For WSi2 (I4/mmm), we look for the biaxial strain in the (001) plane at which the density comes to 10.50 g/cm³ within 0.03 g/cm³. All runs use LDA and are done in Quantum ESPRESSO 7.5. Runs can be done at -3.6, -2.4, -1.2 and 0 %, but not at any setting in between or beyond.

A first calculation at 0 % yields 10.11 g/cm³. The current result is too low. Given that stretching a crystal usually lowers its density, the setting -2.4 % is the sensible next step, and it yields 10.51 g/cm³. That meets the target of 10.50 g/cm³. The search is complete after two runs. For exactly 10.50 g/cm³, interpolation between the runs gives a setting of about -2.34 %.